**Matching a set volume per atom for ZrNbF6 (Fm-3m) by varying the biaxial strain in the (001) plane**

The aim is to find the biaxial strain in the (001) plane at which the volume per atom of ZrNbF6 (Fm-3m) reaches 16.7 Å³, to within 0.1 Å³. This is determined from calculations with PBEsol in VASP. Calculations are available only at -3, -1.5, 0, +1.5 and +3 %.

A first run at 0 % yields 17.6 Å³. At this stage the result is too high. It is known that stretching a crystal usually gives it more volume, so the search moved to -3 %, which gave 16.7 Å³. As this is within the tolerance around the target, the search ends.